The aim is to find which of 11 crystals that contain copper has a formation energy of −1.09 eV/atom, within 0.05 eV/atom. The formation energy is calculated with PBE in VASP, one candidate at a time. For all candidates, the mean atomic mass is known beforehand:

| candidate | mean atomic mass (u) |
|---|---|
| Co2Cu3O5 (R-3m) | 38.85 |
| In3Cu2Au2Sn (Pmm2) | 123.03 |
| Ni2CuW (Heusler) | 91.19 |
| ZnAlCuSb2 (Pmmm) | 79.89 |
| Al7Cu4Ru (Pmmm) | 45.34 |
| Cu3AuSn4 (P2/m) | 107.81 |
| Co3Cu (Cu3Au type) | 60.09 |
| AlCu2Ag (P3m1) | 65.49 |
| CuSnO3 (C2/m) | 46.05 |
| MgCu2O4 (R3m) | 30.77 |
| LiMn2CuO4 (P-1) | 30.54 |

The choice is guided by earlier results for crystals that contain copper: where the mean atomic mass is higher, the formation energy is mostly higher as well. ZnAlCuSb2 comes first and gives 0.22 eV/atom. The value is above the target. A candidate with a lower mean atomic mass, LiMn2CuO4 at 30.54 u, gives −1.46 eV/atom. By a straight line through the two latest results, the target lies near a mean atomic mass of 41.41 u. Co2Cu3O5, at 38.85 u, is nearest and gives −0.49 eV/atom. A straight line through the last two points meets the target at a mean atomic mass of about 33.71 u, so MgCu2O4 (30.77 u) is next. It gives −1.04 eV/atom. MgCu2O4 meets the target with −1.04 eV/atom, after four runs.